Using PBE in VASP, we look for a crystal with an elastic constant C13 of 71 GPa, within 2 GPa, among 12 crystals of space group P3m1. The candidates are calculated one by one.

For each candidate, the volume per atom is known from earlier calculations, as shown in the table.

```
candidate   volume per atom (Å³)
Al2InAsP2                  23.48
Al2GaBN4                    9.79
CsAu3AsCl                  33.26
ZnCd2Te2Se                 31.76
MgZn3Te2S2                 25.48
Zn4Te2SeS                  25.65
Be3HgSeS3                  17.73
Cd2SnSeS2                  28.50
Al3AsP2                    21.72
Zn2Cd4TeS5                 25.62
MgHgO2                     14.99
Zn3HgTe4                   31.28
```

For crystals of space group P3m1, a larger volume per atom mostly goes with a lower elastic constant C13, according to earlier results. This helps us decide which candidate to try. The first candidate is Cd2SnSeS2, and its elastic constant C13 comes out as 12 GPa. The result is below the target. We therefore pick a crystal with a smaller volume per atom, Al2GaBN4 (9.79 Å³), and get 91 GPa. From a linear estimate based on the last two runs, the target should lie at a volume per atom near 14.53 Å³. The closest candidate left is MgHgO2, with 14.99 Å³. Its result is 72 GPa. MgHgO2 meets the target with 72 GPa, after three runs.